# Searching crystals of space group Pm that contain phosphorus for a target band gap

This page follows a search among 9 crystals of space group Pm that contain phosphorus for a band gap of 0.92 eV, within 0.04 eV. Each candidate gets its own PBEsol+D3(BJ) calculation in GPAW 26.7.0. We take the structures from an earlier relaxation with PBE. For each candidate we already know the mean atomic mass, as listed below.

| candidate | mean atomic mass (u) |
|---|---|
| B4Sb2AsP | 49.1 |
| AlGa5As3P3 | 57.8 |
| Cs2AsPH4O8 | 31.5 |
| In4Sb2AsP | 101.1 |
| Ga4Sb2AsP | 78.5 |
| GaIn3P4 | 67.3 |
| Al4Sb2AsP | 57.2 |
| Si4GeSnP8 | 39.4 |
| Ga6Sb3As2P | 80.4 |

The choice of candidates follows earlier results for crystals of space group Pm that contain phosphorus, in which those with a higher mean atomic mass mostly show a smaller band gap.

Our first calculation, for GaIn3P4, yields 0.45 eV.

The value falls short, and AlGa5As3P3 (mean atomic mass 57.8 u, which is lower) comes next, giving 0.94 eV.

The search therefore ends with this crystal as the one we are looking for.